### Screening films with (11-20) faces by electron affinity

To find a crystal with an electron affinity of 2.70 eV, within 0.08 eV, among 14 films with (11-20) faces, we calculate the electron affinity of the candidates one by one, with optB86b-vdW in VASP 6.6.1. The crystal structures were relaxed beforehand with PBE.

The table below gives the band gap of the candidates, as found in earlier calculations.

```json
[
  {"candidate": "Cd2SeS(11-20)", "crystal structure": "R-3m", "film": "4.0 Å", "band gap (eV)": 1.0},
  {"candidate": "Li5Ga5Te8Se2(11-20)", "crystal structure": "–", "film": "11 Å, Se at the surface", "band gap (eV)": 0.7},
  {"candidate": "Pb5TeS4(11-20)", "crystal structure": "R-3m", "film": "4.3 Å", "band gap (eV)": 1.6},
  {"candidate": "InN(11-20)", "crystal structure": "wurtzite", "film": "9.0 Å", "band gap (eV)": 0.4},
  {"candidate": "CdSnTe2(11-20)", "crystal structure": "R-3m", "film": "4.4 Å", "band gap (eV)": 0.8},
  {"candidate": "ZnGeAsP(11-20)", "crystal structure": "R3m", "film": "8.0 Å", "band gap (eV)": 0.3},
  {"candidate": "Al2InAs3(11-20)", "crystal structure": "P3m1", "film": "8.3 Å", "band gap (eV)": 1.2},
  {"candidate": "Ga2SbAs(11-20)", "crystal structure": "P3m1", "film": "8.4 Å", "band gap (eV)": 1.0},
  {"candidate": "La2SO2(11-20)", "crystal structure": "P-3m1", "film": "8.1 Å", "band gap (eV)": 2.4},
  {"candidate": "Al2InN3(11-20)", "crystal structure": "P3m1", "film": "9.8 Å", "band gap (eV)": 1.1},
  {"candidate": "Ga5In10Sb4As11(11-20)", "crystal structure": "–", "film": "11 Å, Sb at the surface", "band gap (eV)": 0.5},
  {"candidate": "Si2GeC(11-20)", "crystal structure": "P3m1", "film": "7.1 Å", "band gap (eV)": 0.4},
  {"candidate": "ZnBeO2(11-20)", "crystal structure": "P3m1", "film": "7.4 Å", "band gap (eV)": 2.4},
  {"candidate": "AlBN2(11-20)", "crystal structure": "P3m1", "film": "8.6 Å", "band gap (eV)": 2.6}
]
```

In earlier results for films with (11-20) faces, the band gap and the electron affinity mostly move in opposite directions: a larger band gap tends to come with a smaller electron affinity. This informs which candidate we take. First we calculate Cd2SeS(11-20) and obtain 4.52 eV. Since the value is too high, we pick a candidate with a larger band gap. That is AlBN2(11-20), at 2.6 eV, which yields 2.73 eV. This crystal satisfies the requirement, and we can stop after two runs.